Determination of the pressure giving a set band gap for SiGeP2 (P3m1)

The pressure is sought at which the band gap of SiGeP2 (P3m1) comes to 0.614 eV, within 0.020 eV. The band gap is calculated with LDA in FLEUR. All structures were first relaxed with rVV10. Only the settings 0, 0.5, 1 and 2 GPa are available for calculation.

The first run is at 0 GPa and gives 0.807 eV. Since the first run already sat at an end of the range and came out too high, every remaining candidate lies on one side of it. Next: 1 GPa. Result: 0.662 eV. Not yet at the target, though moving toward it. Run at 2 GPa: 0.548 eV. The available settings do not reach 0.614 eV within the tolerance. The bracketing neighbours are 1 GPa and 2 GPa, and the closer of the two is 1 GPa, with 0.662 eV. Joining the two results by a straight line, the target corresponds to about 1.42 GPa.

The following table gives every run above, in chronological order.

```
pressure (GPa),band gap (eV)
0,0.807
1,0.662
2,0.548
```